Finding the strain along [001] under uniaxial stress that gives ScInN2 (P4/mmm) a chosen uniaxial stress

Our task is to find the strain along [001] under uniaxial stress at which ScInN2 (P4/mmm) has a uniaxial stress of −1.93 GPa, within 0.40 GPa. Calculations with PET-OMat-S+D3(BJ), run in UPET, will answer it. The choice is restricted to -1.5, -0.75, +0.75 and +1.5 %, since these are the only settings at which a run can be made.

We begin at +0.75 % and obtain 1.66 GPa.

So far the value is too high. Physics gives a clear hint here: more stretching needs more tensile stress. Following that hint, we move to −0.75 % and obtain −1.92 GPa. This result lies within the tolerance, which completes the search.